On the thickness of a film with (001) faces required for a given mean nearest-neighbour distance of AlPt (P2_13)

For AlPt (P2_13), the thickness of a film with (001) faces is sought at which the mean nearest-neighbour distance comes to 2.552 Å, within 0.001 Å. Each run is a calculation with SevenNet-0 in SevenNet. The set of settings at which calculations were possible is limited to 4.9, 7.3, 9.7 and 12.2 Å.

A first run is made at 9.7 Å, giving 2.555 Å. This value is too high. Since a single run does not indicate in which direction to proceed, a second calculation is made at 12.2 Å, which yields 2.563 Å. This step proved to be in the wrong direction, and the next calculation is made on the other side, at 4.9 Å. The value obtained is 2.535 Å. The target therefore lies between the results at 4.9 Å and 9.7 Å, and the next calculation is placed at 7.3 Å, between the two. It gives 2.551 Å. The target is thus reached within the tolerance, and the search ends here.

The runs described above are collected in the following table, in the order in which they were carried out.

| thickness (Å) | mean nearest-neighbour distance (Å) |
|---|---|
| 9.7 | 2.555 |
| 12.2 | 2.563 |
| 4.9 | 2.535 |
| 7.3 | 2.551 |